# A target volume per atom among crystals of space group Pmm2

The question is which of 16 crystals of space group Pmm2 reaches a volume per atom of 11.57 Å³, to within 0.80 Å³. Each candidate is calculated in turn using PBE in CP2K. Below, the table lists the mean atomic mass of each candidate, which is already known.

| candidate | mean atomic mass (u) |
|---|---|
| SrHf2PbO6 | 74.8 |
| ZrHfSiGe | 92.6 |
| Ti2Ni3PdSi2 | 54.3 |
| Sc2Ga2SbAsP2 | 61.0 |
| Na2ZnGeO4 | 31.0 |
| ZrTiNb2Si4 | 54.7 |
| PdIrSi2 | 88.7 |
| In4Sb3P | 106.9 |
| AlGaSbAs | 73.3 |
| GeSn2Pb | 129.3 |
| RbLiTa2O6 | 55.0 |
| TiNi3Ir3W | 123.1 |
| TiNbW2Si4 | 77.6 |
| NbAgIrMo | 122.2 |
| AlGaIn2Sb2As2 | 90.0 |
| HfTiPb2O6 | 73.7 |

Earlier results for crystals of space group Pmm2 show that those with a higher mean atomic mass mostly have a larger volume per atom. This was used to guide the choice of the next candidate. AlGaIn2Sb2As2 is calculated first, with a result of 30.03 Å³. The value lies above the target. The next candidate, Na2ZnGeO4, has a lower mean atomic mass of 31.0 u and gives 11.13 Å³. This crystal is therefore the one the search was looking for.